Our goal here is a mean nearest-neighbour distance of 2.9783 Å for Pb2SeS (R-3m), within 0.0002 Å. We vary the strain along [1-100] under uniaxial stress and calculate each setting with PBEsol in GPAW 26.7.0. The settings we can actually compute are -0.8, 0, +0.8 and +1.6 %, and that is the full list.

We start at 0 % and get 2.9777 Å.

Right now we are too low. Here the physics helps: stretching a crystal usually moves its atoms apart. That points us to +0.8 %, which gives 2.9783 Å. Close enough: the result sits within the tolerance, so the search ends here.